I looked for the pressure that gives NiCu4AgSn2 (R3m) a volume per atom of 14.81 Å³, allowing 0.05 Å³ either way. The calculations use PET-OMat-S in UPET. The available runs cover 0, 2, 4 and 8 GPa and nothing in between.

My first calculation is at 0 GPa. It gives 15.05 Å³. With the value too high, I used what is known from physics: pressure lowers the volume per atom. That pointed me to 2 GPa, and the run gave 14.79 Å³. This lies close enough to the target of 14.81 Å³, and I stopped after two runs. By interpolation between runs, the value would be exactly 14.81 Å³ at about 1.85 GPa.